The pressure at which Cd5Te3Se2 (I-4m2) attains a prescribed density

We determine the pressure for which the density of Cd5Te3Se2 (I-4m2) comes to 5.85 g/cm³, within 0.02 g/cm³, by a sequence of calculations with PBEsol in SIESTA. At settings other than 0, 1, 2, 3 and 4 GPa, no runs could be done.

The first run, at 0 GPa, gives 5.74 g/cm³. It is known that pressure raises the density. With the current value too low, the search therefore moves to 2 GPa, where the result is 5.97 g/cm³. A straight line through the last two runs reaches the target at about 1.0 GPa. The nearest available setting is 1 GPa, which gives 5.86 g/cm³. This lies within the tolerance, and the search ends after three runs.